The target is a volume per atom of 17.24 Å³ for Ti (P6/mmm), with a tolerance of 0.02 Å³. We vary the strain along [1-100] under uniaxial stress and compute each setting with spline MEAM in LAMMPS. Runs are possible only at -2.4, -1.2, 0, +1.2 and +2.4 %, and the search therefore stays within this set.

The first run, at +2.4 %, gives 17.39 Å³. The current value is too high. Since stretching a crystal usually gives it more volume, the search moves to +1.2 %, which gives 17.32 Å³. The last two runs define a line that meets the target at roughly -0.2 %. We take the nearest setting, 0 %, and get 17.24 Å³. That meets the tolerance, so no further run is needed.